At which share of Se replaced by Te does the formation energy of Zn3HgSe4 (Cm) reach -0.4725 eV/atom, within 0.0080 eV/atom? This is determined by calculations with r2SCAN in VASP. No settings other than 0, 25, 50, 75 and 100 % were considered in the calculations.

A first run is made at 50 %. It gives -0.5330 eV/atom. The value is too low. Since one run does not show which way to go, a second run is made at 75 %. It gives -0.4943 eV/atom. A linear estimate through the last two results gives about 89 %. The closest available setting, 100 %, is used next and yields -0.4545 eV/atom. Although -0.4725 eV/atom is bracketed by the results for 75 % and 100 %, which are neighbouring settings, neither result is close enough to it. No finer setting is available. The best result is -0.4545 eV/atom, for 100 %, and linear interpolation puts the target at about 89 %.